We seek the share of S replaced by Se at which TaMo2SnS8 (P-6m2) has a mean nearest-neighbour distance of 2.603 Å (tolerance 0.007 Å). The mean nearest-neighbour distance is calculated with PBE+D3(BJ), using the unnamed code. The available settings are 0, 37.5, 50, 75 and 100 %. Runs cannot be performed anywhere else.

A first calculation at 75 % yields 2.575 Å. Too low, but the direction cannot be judged from one point. A second run at 37.5 % gives 2.503 Å. A straight line through the last two runs reaches the target at about 90 %. The nearest available setting is 100 %, which gives 2.607 Å. That is close enough to the target, so we stop here.